We look among 10 crystals that contain antimony for one with a density of 3.68 g/cm³, within 0.07 g/cm³. The density is calculated with PBE in VASP 6.6.1, one candidate after another. Before the search begins, the mean atomic mass is known for all candidates. The values are listed below.

| candidate | mean atomic mass (u) |
|---|---|
| Ga2InSb3 (Imm2) | 103 |
| Al2GaInSb4 (Pmm2) | 91 |
| CdGeSbP (R3m) | 84 |
| Al12Sb3As8P (Cm) | 55 |
| AlGa5Sb6 (C222) | 92 |
| GaIn3Sb2As2 (R3m) | 101 |
| NiAgSb2 (P-3m1) | 103 |
| GaSb2AsP2 (Imm2) | 75 |
| AlIn4Sb4As (R3m) | 105 |
| K3SbS4 (R3c) | 46 |

The search is guided by a trend seen in earlier results for crystals that contain antimony, namely that those with a higher mean atomic mass mostly also have a higher density.

Starting with GaIn3Sb2As2, we obtain a density of 5.33 g/cm³. To bring the value down, the next candidate is GaSb2AsP2, with a lower mean atomic mass, namely 75 u. Its result is 4.58 g/cm³. This is too high, so the next candidate should have a lower mean atomic mass. We take Al12Sb3As8P, with a mean atomic mass of 55 u, and obtain 3.68 g/cm³. This is close enough to the target of 3.68 g/cm³, so this is the crystal we set out to find.